**Effective electron mass of crystals that contain cadmium: screening for a target value**

Which of 12 crystals that contain cadmium has an effective electron mass of 0.106 mₑ, within 0.010 mₑ? The effective electron mass is calculated with PBEsol in the unnamed plane-wave code, one candidate at a time. For reference, the band gap of each candidate, known from previous calculations, is tabulated here.

<table>
<tr><th>candidate</th><th>band gap (eV)</th></tr>
<tr><td>MgCd2HgS4 (I-42m)</td><td>1.12</td></tr>
<tr><td>ZnCd2HgS4 (Cm)</td><td>0.34</td></tr>
<tr><td>ZrCdN2 (P3m1)</td><td>1.34</td></tr>
<tr><td>Zn4CdS5 (R3m)</td><td>1.53</td></tr>
<tr><td>TiCdN2 (P3m1)</td><td>0.68</td></tr>
<tr><td>MgZn3Cd2O6 (P31m)</td><td>0.62</td></tr>
<tr><td>Ca5CdO6 (Cm)</td><td>2.35</td></tr>
<tr><td>Zn2Cd4Te5S (P1)</td><td>0.67</td></tr>
<tr><td>Zn2CdSn3Se3S3 (P31m)</td><td>0.46</td></tr>
<tr><td>Be4CdTe5 (I-4m2)</td><td>1.64</td></tr>
<tr><td>Mg2ZnCdTe4 (P3m1)</td><td>1.12</td></tr>
<tr><td>HfCdN2 (P3m1)</td><td>1.11</td></tr>
</table>

Previous results show that, for crystals that contain cadmium, the band gaps and effective electron masses mostly rise together: a larger band gap goes with a larger effective electron mass. The choice was made accordingly.

First run, TiCdN2: effective electron mass 0.276 mₑ. This is too high, so a crystal with a smaller band gap is taken next: ZnCd2HgS4, with 0.34 eV. It gives 0.097 mₑ. The crystal sought is therefore this one. No further candidates were examined.